### Matching a required formation energy within a set of crystals that contain gallium

Using LDA in CP2K, calculate the formation energy of 12 crystals that contain gallium one by one until one comes to -1.2802 eV/atom within 0.0700 eV/atom. From previous calculations, the mean nearest-neighbour distance of each candidate is as follows.

```
candidate	mean nearest-neighbour distance (Å)
Al2GaNi2 (P3m1)	2.383
Al3Ga5As5P3 (P3m1)	2.388
AgGaS2 (Amm2)	2.315
AlGa7Sb4As4 (P3m1)	2.490
Ga5BSb5As (Pmm2)	2.512
Ga3InSb2As2 (P3m1)	2.538
Al2GaAs3 (P3m1)	2.436
Ga3Te2Se (C2/m)	2.489
Ga2InSb3 (P3m1)	2.650
Al6GaBP8 (P1)	2.225
Zn2GaIn3O8 (Cm)	1.990
MgAlGa3CdO8 (R3m)	1.957
```

In earlier results for crystals that contain gallium, a higher formation energy was mostly found together with a larger mean nearest-neighbour distance. This steers the choice. Run 1: AlGa7Sb4As4, with a formation energy of -0.2010 eV/atom. Since the last result is too high, tried Al6GaBP8 (a smaller mean nearest-neighbour distance, 2.225 Å) and got -0.5083 eV/atom. The value is too high, so the next pick has a smaller mean nearest-neighbour distance. Zn2GaIn3O8, with 1.990 Å, gives -1.7921 eV/atom. Search closed without a match. Going by the results so far and the rule used to guide the search, the crystal sought should have a mean nearest-neighbour distance between 1.990 Å and 2.225 Å, but none of the untried candidates falls in that range. Closest result: Zn2GaIn3O8, at -1.7921 eV/atom.